**Screening films with (111) faces for a target surface energy**

Target: a surface energy of 0.798 J/m², within 0.060 J/m², among 13 films with (111) faces. Candidates are computed in turn with SevenNet-0 in SevenNet.

Earlier calculations already provide the mean nearest-neighbour distances of the candidates, shown here:

| candidate | crystal structure | film | mean nearest-neighbour distance (Å) |
|---|---|---|---|
| Li2Te(111) | antifluorite | 11.3 Å | 2.7895 |
| CrAu3(111) | Cu3Au type | 9.3 Å | 2.8469 |
| PdSe2(111) | Pa-3 | 7.3 Å | 2.4557 |
| TaCo3(111) | Cu3Au type | 6.2 Å | 2.5225 |
| MgCd3(111) | Cu3Au type | 10.3 Å | 3.1291 |
| LaPb3(111) | Cu3Au type | 5.7 Å | 3.2144 |
| Fe3Si(111) | Cu3Au type | 6.2 Å | 2.4906 |
| SrCa3(111) | Cu3Au type | 12.9 Å | 3.9012 |
| CoCu3(111) | Cu3Au type | 8.2 Å | 2.5087 |
| CeB6(111) | Pm-3m | 7.1 Å | 1.7847 |
| Pt3O4(111) | Pm-3n | 4.8 Å | 1.9360 |
| Mg3Pd(111) | Cu3Au type | 9.6 Å | 2.8277 |
| NiSi2(111) | fluorite | 15.6 Å | 2.3327 |

The choice is guided by earlier results for films with (111) faces: a larger mean nearest-neighbour distance has mostly come with a lower surface energy. The search starts with CrAu3(111), which gives 0.706 J/m². Since the result falls short of the target, the next candidate is chosen with a smaller mean nearest-neighbour distance. This is Li2Te(111), with a mean nearest-neighbour distance of 2.7895 Å, and its calculation yields 0.226 J/m². Li2Te(111) breaks the rule of thumb and moves away from the target. Since mean nearest-neighbour distance is not all that counts, the search goes on. To go up, the next choice is NiSi2(111), whose mean nearest-neighbour distance of 2.3327 Å is smaller. It gives 0.766 J/m². This crystal is the one the search was looking for.